## Going through films with (11-20) faces to match an ionisation energy

The goal is to find, among 14 films with (11-20) faces, one with an ionisation energy of 4.70 eV to within 0.09 eV. We compute the ionisation energy candidate by candidate, using RPBE in SIESTA. Before any of these calculations, the crystal structures had been relaxed with PBE, which is another method. Earlier calculations have the band gap for all the candidates, listed below.

<table>
<tr><th>candidate</th><th>crystal structure</th><th>film</th><th>band gap (eV)</th></tr>
<tr><td>GaAs(11-20)</td><td>wurtzite</td><td>12.2 Å</td><td>1.208</td></tr>
<tr><td>AlB2P3(11-20)</td><td>P3m1</td><td>3.4 Å</td><td>1.534</td></tr>
<tr><td>La2ZnP2Te(11-20)</td><td>P-6m2</td><td>6.9 Å</td><td>0.777</td></tr>
<tr><td>TiSiC2(11-20)</td><td>P6_3mc</td><td>8.0 Å</td><td>0.917</td></tr>
<tr><td>Ga2O3(11-20)</td><td>R-3</td><td>5.1 Å</td><td>2.185</td></tr>
<tr><td>Cd5Se4S(11-20)</td><td>R3m</td><td>6.5 Å</td><td>1.779</td></tr>
<tr><td>Mg2Cd2TeSe3(11-20)</td><td>P3m1</td><td>4.4 Å</td><td>2.828</td></tr>
<tr><td>CdPbTe2(11-20)</td><td>R-3m</td><td>4.5 Å</td><td>1.171</td></tr>
<tr><td>ZnSiN2(11-20)</td><td>P3m1</td><td>4.6 Å</td><td>1.190</td></tr>
<tr><td>In5As2P2N(11-20)</td><td>R3m</td><td>4.2 Å</td><td>1.700</td></tr>
<tr><td>AlGaPN(11-20)</td><td>P3m1</td><td>5.3 Å</td><td>1.138</td></tr>
<tr><td>AlAs(11-20)</td><td>wurtzite</td><td>16.2 Å</td><td>1.627</td></tr>
<tr><td>In2SbAs(11-20)</td><td>R3m</td><td>6.8 Å</td><td>0.476</td></tr>
<tr><td>Ba3SbN(11-20)</td><td>P6_3/mmc</td><td>15.2 Å</td><td>0.810</td></tr>
</table>

So for films with (11-20) faces, earlier results say the band gap and the ionisation energy mostly rise together. A larger band gap tends to mean a higher ionisation energy, and we pick on that basis.

The first candidate is TiSiC2(11-20), and it gives 3.90 eV. Below the target. Next is GaAs(11-20), whose band gap is larger at 1.208 eV, giving 4.83 eV. If the change between the last two results were linear, the target would sit at a band gap of about 1.167 eV. Among those left, CdPbTe2(11-20) is closest at 1.171 eV. It gives 4.74 eV. So this is the crystal we were looking for.